Find one of 10 films that contain ruthenium whose surface energy is 1.630 J/m², within 0.050 J/m². You compute the candidates one after another using PBE in CP2K 2026.2.

Previous calculations supply the mean nearest-neighbour distance of all candidates, listed below.

| candidate | crystal structure | film | mean nearest-neighbour distance (Å) |
|---|---|---|---|
| RhRu(11-20) | R-3m | 6.7 Å | 2.5867 |
| RuGe(001) | P2_13 | 9.7 Å | 2.4891 |
| NbRuO4(010) | Cmmm | 9.9 Å | 1.9876 |
| Al4CoRu(11-20) | R-3m | 4.0 Å | 2.3690 |
| IrRu(11-20) | WC type | 8.2 Å | 2.6008 |
| Hf2NiRu(110) | Heusler | 4.5 Å | 2.5855 |
| Al2NiRu(110) | P4/mmm | 6.3 Å | 2.5183 |
| AlRu(110) | CsCl type | 8.4 Å | 2.5925 |
| TaRu3(111) | Cu3Au type | 6.7 Å | 2.6760 |
| NiRuGe2(100) | Pmn2_1 | 9.4 Å | 2.4066 |

Past results for films that contain ruthenium guide the search. In these crystals a larger mean nearest-neighbour distance mostly means a higher surface energy.

NiRuGe2(100) comes first, with a surface energy of 1.556 J/m².

The result lies below the target. You move to a larger mean nearest-neighbour distance and pick RuGe(001) (2.4891 Å), which yields 1.608 J/m².

The value is close enough to 1.630 J/m², so this crystal is the answer.